## Selecting from crystals of space group Pm by minimum direct gap

The task: find which of 10 crystals of space group Pm reaches a minimum direct gap of 0.78 eV, within 0.03 eV, calculating one candidate at a time with PBE+D3(BJ) in VASP. Known values of volume per atom from earlier calculations:

```
candidate	volume per atom (Å³)
W2Mo2Se7S	19.5
PtSnSeS3	20.8
In4Se3S	28.6
W2Mo2Se5S3	18.9
Ga4Se3S	23.7
Al4Se3S	23.8
Bi2Sb2Te2SeS3	27.7
W3MoSe3S5	18.3
Bi3SbTe3Se3	30.4
W2Mo2Te5S3	22.0
```

In earlier results for crystals of space group Pm, volume per atom and minimum direct gap mostly move in opposite directions, a larger volume per atom coming with lower values of minimum direct gap. The next candidate is chosen accordingly.

1. Calculated first, Ga4Se3S gives 0.95 eV.
2. The value is too high, so Bi2Sb2Te2SeS3 is tried next for its larger volume per atom of 27.7 Å³. It gives 0.77 eV.

Being close enough to 0.78 eV, this crystal ends the search.